# Finding a crystal with a wanted formation energy among crystals that contain titanium

We searched 10 crystals that contain titanium for a formation energy of -1.504 eV/atom within 0.100 eV/atom, calculating one candidate at a time with MACE-MPA-0 in MACE 0.3.16. Below are the mean nearest-neighbour distances of the candidates, as found in earlier calculations.

| candidate | structure | mean nearest-neighbour distance (Å) |
|---|---|---|
| Ti2WMoSi8 | C222 | 2.5297 |
| TiTa3O8 | P2/m | 1.9925 |
| HfTi3N4 | Pmmm | 2.1334 |
| LaTiSe2N | I2_12_12_1 | 2.3973 |
| Sr3Ti2RuO9 | P-3m1 | 2.1366 |
| TiNbAl2 | Pmmm | 2.7770 |
| TiCrSiN | R3m | 2.1462 |
| HfTi3N4 | Cmmm | 2.1489 |
| NaLaTi4Pb2O12 | P-42m | 2.1002 |
| TiTaSi2 | P-6m2 | 2.6351 |

For crystals that contain titanium, earlier results mostly pair a larger mean nearest-neighbour distance with a higher formation energy, and this guides the search.

First up is TiTaSi2: -0.341 eV/atom. Above the target, hence HfTi3N4 (Cmmm) next, whose mean nearest-neighbour distance of 2.1489 Å is smaller. Result: -1.770 eV/atom. Below the target, hence LaTiSe2N next, whose mean nearest-neighbour distance of 2.3973 Å is larger. Result: -1.453 eV/atom. The target, -1.504 eV/atom, is met within tolerance, so the search ends with this crystal after three runs.